### Search among crystals of the CsCl type for a chosen volume per atom

The question here is which of 12 crystals of the CsCl type has a volume per atom of 23.103 Å³, within 1.000 Å³. The volume per atom was calculated with rSCAN in GPAW 26.7.0, for one candidate at a time. We list below the mean atomic mass of all candidates, which is known beforehand.

| candidate | mean atomic mass (u) |
|---|---|
| AgPb | 158 |
| CsBr | 106 |
| FeMo | 76 |
| ScAg | 76 |
| NiO | 37 |
| VRe | 119 |
| InPd | 111 |
| KBr | 60 |
| RbBr | 83 |
| NbAg | 100 |
| AlCu | 45 |
| FeSi | 42 |

Among crystals of the CsCl type, a higher mean atomic mass mostly goes with a larger volume per atom, according to earlier results. This guides which candidate to try next.

1. For the first candidate, FeMo, the calculation yields a volume per atom of 13.741 Å³.
2. Since the result is too low, we moved to a higher mean atomic mass and calculated InPd (111 u), obtaining 17.455 Å³.
3. This is below the target, so we turned to VRe, whose mean atomic mass of 119 u is higher. Its result is 13.818 Å³.
4. The rule of thumb fails for VRe, whose result lies further from the target. The mean atomic mass alone does not determine the outcome, so we proceed with further candidates. Since the result is too low, we moved to a higher mean atomic mass and calculated AgPb (158 u), obtaining 23.765 Å³.

The search is complete: this is the crystal being looked for.